The search covers 10 crystals of space group I4/mmm. The goal is an elastic constant C12 of 42.94 GPa within 4.00 GPa, calculated for each candidate in turn with LDA in the unnamed plane-wave code.

Previous calculations supply the volume per atom of all candidates, listed below.

```
candidate	volume per atom (Å³)
KNaGa3	23.86
Mg8SiGe2Sn	21.60
Mg	21.60
Sb2SeO2	16.19
Zn8SiGe2Sn	17.32
WGe2	14.61
Hf4CN2	13.00
WSi2	13.14
Hg3TeS2	22.12
AlFe7	10.56
```

We pick candidates with a simple rule that holds for crystals of space group I4/mmm: a larger volume per atom usually comes with a lower elastic constant C12. The first candidate is WSi2, and its elastic constant C12 comes out as 127.99 GPa. To bring the value down, you take Mg, with a larger volume per atom (21.60 Å³), and obtain 43.37 GPa. That matches the target of 42.94 GPa, and the search ends after two runs.